Which of 12 crystals of space group Ima2 has a density of 11.5 g/cm³, within 0.3 g/cm³? Candidates are calculated one after another with LDA in VASP.

For every candidate the mean atomic mass is already available:

```
candidate   mean atomic mass (u)
GaAlSb2                    85.06
ZrWSi                     101.05
CoSnPb                    128.28
SiO2                       20.03
ZnSnN2                     53.03
ZnSiN2                     30.37
HfSiO4                     45.10
ZnGeN2                     41.51
Ta2NbC3                    81.81
AlGa2InSb4                 96.04
Ta2NbN3                    82.80
Cs2CoAsI                  105.32
```

Earlier results for crystals of space group Ima2 show that those with a higher mean atomic mass mostly have a higher density. This guides the choice among the candidates. A first calculation, for SiO2, yields 1.9 g/cm³. Since the result falls short of the target, Cs2CoAsI follows, its mean atomic mass being higher at 105.32 u. The result is 5.2 g/cm³. The value is below the target. A candidate with a higher mean atomic mass, CoSnPb at 128.28 u, gives 11.5 g/cm³. With this result, the crystal sought has been found, and the search stops after three runs.